**Share of Ag replaced by Au needed for a given band gap in AgHgTeI (Pmma)**

Search over share of Ag replaced by Au for AgHgTeI (Pmma). Target band gap: 0.48 eV ± 0.05 eV. Method PBEsol, program Quantum ESPRESSO 7.5. The grid of settings is fixed at 0, 25, 50, 75 and 100 %, so every run has to use one of these.

The starting run, at 25 %, yields 0.83 eV. Result too high, direction unknown. At 0 %: 1.19 eV. The last two runs put the target at about 49 % on a straight line. The closest setting, 50 %, gives 0.57 eV. Moving further in the same direction, to 100 %: 0.19 eV. 50 % and 100 % bracket the target. Run at 75 % gives 0.45 eV. This result is close enough to 0.48 eV, and the search ends.

The table below lists every run from this entry in order of execution.

```
share replaced (%)  band gap (eV)
25                           0.83
0                            1.19
50                           0.57
100                          0.19
75                           0.45
```